# Finding the strain along [0001] under uniaxial stress that gives WSiGe (P3_212) a chosen mean nearest-neighbour distance

Calculations with r2SCAN in the unnamed plane-wave code are used to find the strain along [0001] under uniaxial stress at which WSiGe (P3_212) has a mean nearest-neighbour distance of 2.6333 Å, to within 0.0030 Å. The choice is limited to -1.5, -0.75, 0, +0.75 and +1.5 %, because runs were possible only at these settings.

We start at 0 %, which gives 2.6060 Å. Up to this point the value was too low. It is known that stretching a crystal usually moves its atoms apart, so the search moved to +0.75 % and obtained 2.6191 Å. A linear estimate from the last two runs puts the target at about +1.56 %, so the next run is at +1.5 %, the nearest setting available. It gives 2.6322 Å. This meets the target within the tolerance, which ended the search.